For BaTiO3 (P4mm), the aim is to find the biaxial strain in the (001) plane at which the minimum direct gap becomes 3.52 eV, within 0.04 eV. This was done with G0W0@PBE, using VASP. Before these calculations, the structures had been relaxed with PBEsol. Keep in mind that we can run it at -2, -1, 0, +1 and +2 %, and at no other setting.

The first setting tried was −1 %, and it gave 3.85 eV.

This is above the target, but a single run doesn't show which way to move. A second run at −2 % gave 4.09 eV.

The linear estimate from the two latest runs is about +0.4 %. At 0 %, the nearest setting available, the result was 3.66 eV.

A straight line through the last two runs reaches the target at about +0.7 %. The nearest setting available is +1 %, which gave 3.50 eV.

This result is close enough to 3.52 eV, so no further runs are needed. The search took four runs in total.

For reference, this is the full list of runs, in the same order as they were carried out.

| strain (%) | minimum direct gap (eV) |
|---|---|
| −1 | 3.85 |
| −2 | 4.09 |
| 0 | 3.66 |
| 1 | 3.50 |